Matching a desired band gap across crystals that contain arsenic

To find a crystal among 11 crystals that contain arsenic with a band gap of 3.82 eV (within 0.05 eV), candidates were calculated one after another at the LDA level using GPAW.

Each candidate's mean atomic mass, known in advance, is listed below.

```
candidate	structure	mean atomic mass (u)
In4AsP3	Pmm2	78.4
AlIn3As4	I-42m	83.9
ScAs	rock salt	59.9
Cs2Zn2B2As3PO16	P1	35.8
AlAs	Pa-3	51.0
AlIn2As3	P3m1	80.2
ZnAlAsS	R3m	49.8
PdAsS	P2_13	71.1
In4As3P	Pmm2	89.4
AlSbAsP	P3m1	63.7
Al6SbAs5	P3m1	54.9
```

In earlier results for crystals that contain arsenic, crystals with a higher mean atomic mass mostly had a smaller band gap, which guides the selection here.

We began with ZnAlAsS, whose band gap comes out as 1.16 eV. With the result below the target, we turned to Cs2Zn2B2As3PO16, whose mean atomic mass of 35.8 u is lower, and found 3.83 eV. The search therefore ends with this crystal, which is the one that was sought.